**Finding a set density among crystals of space group Cc**

Task: among 13 crystals of space group Cc, find one with a density of 4.3 g/cm³, within 0.3 g/cm³. Method: PBEsol. Program: VASP 6.6.1. One candidate per run.

The candidates, with their known mean atomic mass:

| candidate | mean atomic mass (u) |
|---|---|
| WMoN2 | 77 |
| InCdAgSe3 | 95 |
| AlSbAsP | 64 |
| Si2PbN4 | 46 |
| LaYBe2O5 | 36 |
| AlInAsP | 62 |
| SiGeN2O | 29 |
| BaBrClO6 | 39 |
| Au2GeS3 | 94 |
| AlGa3Sb4 | 90 |
| AlGaSbN3 | 43 |
| Al3AsP2 | 36 |
| TaNbSb2 | 129 |

Earlier data on crystals of space group Cc: mean atomic mass and density mostly rise together. So a higher mean atomic mass points to a higher density. This guides the selection.

AlSbAsP is calculated first. The density is 4.8 g/cm³. This is too high. The next choice is AlInAsP, whose mean atomic mass is lower, at 62 u. It gives 4.3 g/cm³. This crystal meets the target. The search is complete.